A crystal with a chosen volume per atom, picked from crystals of space group R3

Target: a volume per atom of 22.1 Å³, within 0.5 Å³. Candidates: 8 crystals of space group R3. Each is calculated in turn with r2SCAN in the unnamed plane-wave code. Known mean atomic mass for each candidate:

\begin{tabular}{lr}
\hline
candidate & mean atomic mass (u) \\
\hline
LiTa2AgO6 & 57.27 \\
BaScAlB2O7 & 28.57 \\
LiTa2AgS6 & 66.91 \\
Zn4SiGe3O12 & 34.97 \\
LiNb2HO6 & 28.98 \\
LaScFeBiO6 & 54.47 \\
LiTa2AgSe6 & 95.05 \\
Sc2AlGaO6 & 28.26 \\
\hline
\end{tabular}

Among crystals of space group R3, those with a higher mean atomic mass mostly have a larger volume per atom. The search uses this. The first candidate is Zn4SiGe3O12. Its volume per atom is 9.2 Å³. Too low. Next is a crystal with a higher mean atomic mass, LiTa2AgSe6 at 95.05 u. Result: 22.8 Å³. Too high, so the search moves to a lower mean atomic mass. LiTa2AgS6 has 66.91 u and gives 19.8 Å³. No match found. Going by the results so far and the search rule, the wanted crystal should have a mean atomic mass from 66.91 u to 95.05 u. No untried candidate has a mean atomic mass in this range. The closest result was 22.8 Å³, for LiTa2AgSe6.